Target: a film height of 2.88 Å for CdCl2 (sheet), within 0.01 Å, reached by adjusting the share of Cd replaced by Sb. Method: MACE-MPA-0, in MACE. We can perform runs at 0, 8.33, 14.29 and 25 %, but at no other settings.

We begin at 0 %, which yields 2.85 Å. The starting setting was the most extreme one available, and the value it produced was too low. It follows that the answer must lie among the settings on one side only. The next step therefore takes 8.33 %, with the result 2.88 Å. The deviation from the target is now within the tolerance. The search therefore ends after two runs.